## Which biaxial strain in the (0001) plane gives Si3N4 (P6_3/m) the wanted effective hole mass

The goal is the biaxial strain in the (0001) plane that brings the effective hole mass of Si3N4 (P6_3/m) to 1.08 mₑ, with a tolerance of 0.01 mₑ. The runs use PBE in VASP 6.6.1. We can run calculations only at -1.5, -0.75, 0, +0.75 and +1.5 %.

At 0 %, the first calculation yields 1.05 mₑ. The value lies below the target. A single run gives no direction, so we try -1.5 % next and obtain 0.99 mₑ. A straight line through the last two runs reaches the target at about +0.75 %. The nearest available setting is +0.75 %, which gives 1.08 mₑ. The target of 1.08 mₑ is met within the tolerance, so no further run is needed.